Here are 12 crystals of space group R-3m. We want one whose Young's modulus comes to 111 GPa, within 10 GPa. Candidates are calculated one after another with MACE-MPA-0 in MACE.

Each candidate's volume per atom is already known from past calculations. The table gathers them in one place.

| candidate | volume per atom (Å³) |
|---|---|
| Zr3NbC2N2 | 12.171 |
| Ta8C5 | 12.995 |
| NiAg | 14.530 |
| CsPd2O3 | 19.426 |
| Ti2V2WC5 | 9.670 |
| CoNiRu2 | 12.583 |
| K4TeSe | 42.462 |
| YAuO2 | 17.083 |
| Si3C | 15.006 |
| LuCuO2 | 14.675 |
| Pb7Se5S2 | 29.363 |
| TiPbN2 | 13.488 |

The choice of candidates draws on a trend seen in crystals of space group R-3m. There, a larger volume per atom mostly goes with a lower Young's modulus.

The first calculation is for TiPbN2. It yields 184 GPa. That is too high, so the next candidate should have a larger volume per atom. The choice is YAuO2, whose volume per atom is 17.083 Å³. It gives 93 GPa. Following a straight line through the last two points leads to a volume per atom of about 16.372 Å³. Among the remaining crystals, Si3C is closest, at 15.006 Å³. It yields 91 GPa. Against expectation, the result for Si3C drifts away from the target. So the volume per atom is only part of the picture. The search carries on. As the value falls short of the target, the next candidate should have a smaller volume per atom. This is NiAg, at 14.530 Å³, which gives 128 GPa. This is above the target. A candidate with a larger volume per atom should help, and LuCuO2 has one, at 14.675 Å³. Its result is 115 GPa. This crystal matches 111 GPa closely enough. The search is over.